An electron affinity of 4.0 eV, within 0.1 eV, is the target for a search among 8 films that contain cadmium. The calculations use r2SCAN in VASP 6.6.1, one candidate after another. All structures come from an earlier relaxation with PBEsol.

The following table lists the band gap for every candidate, taken from earlier calculations.

```
candidate          crystal structure                    film  band gap (eV)
Cd5Te4Se(010)                    R3m                   9.1 Å          1.840
MgCd3Te2S2(11-20)                R3m                   8.7 Å          1.998
Na2CdSnS4(001)                 I-42m                  16.4 Å          0.933
MgCdSeS(11-20)                     –  8 Å, Se at the surface          2.550
ZnCd2Te2S(11-20)                P3m1                   8.6 Å          1.939
Zn3CdO4(11-20)                  P3m1                   6.6 Å          1.487
MgZn2Cd2Te5(010)                Imm2                   4.5 Å          2.506
Cd2AsCl(11-20)                  P3m1                   4.4 Å          2.118
```

Earlier results for films that contain cadmium show that those with a larger band gap mostly have a smaller electron affinity. This guides the choice among the candidates.

The search starts with MgZn2Cd2Te5(010), which gives 3.1 eV. The value is too low. With a smaller band gap of 1.840 eV, Cd5Te4Se(010) is next and gives 3.7 eV. Drawing a straight line through the last two results gives a band gap of about 1.507 eV. Zn3CdO4(11-20), with 1.487 eV, lies nearest and yields 4.7 eV. No untried candidate has a band gap between 1.487 eV and 1.840 eV, the range in which the results and the search rule place the wanted crystal. The search therefore stops without a find. Of the crystals computed, Cd5Te4Se(010) came closest, at 3.7 eV.